## Which of the films with (001) faces reaches the wanted ionisation energy

Among 10 films with (001) faces, the one with an ionisation energy of 6.5 eV, within 0.1 eV, was sought by calculating one candidate after another with LDA in GPAW. The crystal structures used here had been relaxed beforehand with PBE. For each candidate, the band gap is already known from previous calculations and is shown below.

```
candidate     crystal structure                    film  band gap (eV)
YNbO4(001)                 P2/c                   5.3 Å          3.781
KSbS2(001)                 C2/c                  14.8 Å          1.309
GeTe(001)                  Pnma                   6.4 Å          0.759
ScAlN2(001)                   –  9 Å, Al at the surface          0.443
ScInN2(001)                   –  9 Å, In at the surface          0.302
SnF2(001)              P4_12_12                   8.5 Å          3.953
Li2SO4(001)              P2_1/c                   8.0 Å          5.676
MgTi2O5(001)               Cmcm                  15.2 Å          1.970
GaSb(001)                  Pa-3                   3.8 Å          1.277
SiO2(001)              P4_32_12                   8.8 Å          3.503
```

The choice of candidates was guided by a trend seen earlier for films with (001) faces: where the band gap is larger, the ionisation energy is mostly higher as well. The first calculation, for KSbS2(001), gives an ionisation energy of 5.0 eV. Since the result lies below the target, the next candidate has a larger band gap. It is SiO2(001), at 3.503 eV, and it gives 8.4 eV. From a straight line through the last two results, the target should lie at a band gap of about 2.277 eV. Among the remaining crystals, MgTi2O5(001), at 1.970 eV, is closest and gives 6.5 eV. This is the crystal the search was looking for, so no further candidates were examined.